At what strain along [110] under uniaxial stress does the maximum zone-centre phonon frequency without LO shift of LaFeSi (P4/nmm) reach 342.94 cm⁻¹, within 0.60 cm⁻¹? Calculations with MACE-MPA-0 in MACE 0.3.16 are used to answer this. Runs can be performed only at -1, -0.5, 0, +0.5 and +1 %.

The first calculation, at 0 %, yields 341.64 cm⁻¹. The result lies below the target. To learn which way to go, a second calculation is made at +1 %, giving 335.88 cm⁻¹. The change moved away from the target, and -0.5 %, in the opposite direction, is tried next, giving 344.74 cm⁻¹. No available setting meets the target. Settings -0.5 % and 0 % are adjacent and bracket 342.94 cm⁻¹, yet both miss it by more than the tolerance. The nearer result, 341.64 cm⁻¹, comes from 0 %, and a straight line between the two results crosses the target at roughly -0.21 %.